We want the pressure at which the volume per atom of TaNbO4 (Cmmm) reaches 11.80 Å³, within 0.03 Å³. SevenNet-0 calculations in SevenNet answer this. Only a fixed set of settings is available: 0, 3, 6, 9 and 12 GPa.

Run one uses 0 GPa and yields 12.14 Å³. Here pressure lowers the volume per atom. Our result is too high, so 3 GPa is the sensible next step. It yields 11.97 Å³.

Fit a straight line to the last two points. It predicts the target at about 6.0 GPa. At 6 GPa, the nearest setting, we obtain 11.82 Å³. The result is within the tolerance, so no further run is needed.